The task: find, among 10 crystals of four elements, a crystal whose transverse speed of sound comes within 0.09 km/s of 1.71 km/s. SevenNet 0.13.0 computes one candidate after the other with SevenNet-0.

Below, each candidate appears with its known mean atomic mass.

| candidate | structure | mean atomic mass (u) |
|---|---|---|
| Ba2Sn3PbO9 | P4/mmm | 65.47 |
| NaLiTa2O6 | Cmmm | 48.78 |
| CuAgPdSn | Pm | 99.14 |
| YScP2O8 | I-4m2 | 26.98 |
| KLaZr2O6 | P4/mmm | 45.64 |
| Li2TaNbO6 | Amm2 | 38.37 |
| InCuAgRh | Pmmm | 97.29 |
| Sr2TiN2F2 | I4/mmm | 41.30 |
| BaHf2PbO6 | P4/mmm | 79.75 |
| Li2Ag2SO | Immm | 46.28 |

The search draws on a trend in earlier results for crystals of four elements. Those with a higher mean atomic mass mostly show a lower transverse speed of sound.

First up is Sr2TiN2F2, yielding 2.99 km/s. That is too high, so we pick a crystal with a higher mean atomic mass: BaHf2PbO6, with 79.75 u. It gives 3.10 km/s. The value for BaHf2PbO6 moves the wrong way. Other factors besides the mean atomic mass are at work, so we keep searching. Since the value lies above the target, we choose CuAgPdSn for its higher mean atomic mass, 99.14 u. Its result is 1.33 km/s. A straight line through the last two results puts the target at a mean atomic mass of about 94.98 u. Of the remaining candidates, InCuAgRh comes nearest with 97.29 u, and it gives 1.73 km/s. The result meets the target of 1.71 km/s, so this crystal is the answer.